Finding the biaxial strain in the (001) plane that gives NbSi2 (I4/mmm) a target density

At which biaxial strain in the (001) plane does the density of NbSi2 (I4/mmm) come to 5.513 g/cm³, within 0.006 g/cm³? Calculations with PBE in SIESTA answer the question. Runs exist only at the following settings: -0.5, 0, +0.5 and +1 %.

A first run at 0 % returns 5.551 g/cm³.

Because the value is too high and stretching a crystal usually lowers its density, the search chooses +1 % next. That run returns 5.471 g/cm³.

The last two runs, joined by a straight line, point to about +0.48 %. The closest available setting, +0.5 %, gives 5.511 g/cm³.

This lies within the tolerance, so the search stops.